For SiGe3O8 (P2/m), the share of Ge replaced by Sn is varied until the band gap comes within 0.008 eV of 1.453 eV. All runs use PBEsol in GPAW 26.7.0. No setting other than 0, 33.3, 66.7 and 100 % is open for a run.

Starting at 0 % gives a value of 2.073 eV. The first run sat at the edge of the available settings. It came out too high. Settings on only one side are left to try. The run with 66.7 % gives 1.475 eV.

Not far enough yet. The next setting is 100 %, further in the same direction. It gives 1.456 eV. The result meets the target within the tolerance. No further runs are needed.